Finding the biaxial strain in the (001) plane that gives IrMoO5 (Amm2) a chosen mean nearest-neighbour distance

The aim is to find the biaxial strain in the (001) plane at which the mean nearest-neighbour distance of IrMoO5 (Amm2) reaches 1.8704 Å, within 0.0030 Å. Calculations with r2SCAN in VASP answer this. The calculations are available only at the following settings: -2.4, -1.2, 0, +1.2 and +2.4 %.

The search begins at 0 %, which gives 1.8848 Å.

The last result was too high. The correction follows from the fact that stretching a crystal usually moves its atoms apart. The next run was made at -1.2 %. This gave 1.8702 Å.

This value is within the tolerance. The search ends after two runs.

Between the runs, the value 1.8704 Å is crossed at about -1.18 %, according to interpolation.